Calculations with LDA, performed in VASP, are used to determine the strain along [001] under uniaxial stress at which Ti3NbSi2Ge2 (Pmmm) attains a volume per atom of 14.974 Å³, within 0.004 Å³. Results may be obtained at -2, -1, 0, +1 and +2 %, but not at intermediate or other settings.

The initial run is made at 0 % and gives 14.953 Å³. At this stage the result was too low. It is known that stretching a crystal usually gives it more volume. Accordingly, the search moved to +2 %, where the calculated value was 14.988 Å³. A straight line through the last two runs reaches the target at about +1.2 %. The nearest available setting, +1 %, gives 14.973 Å³. This satisfies the tolerance. In total the search comprised three runs.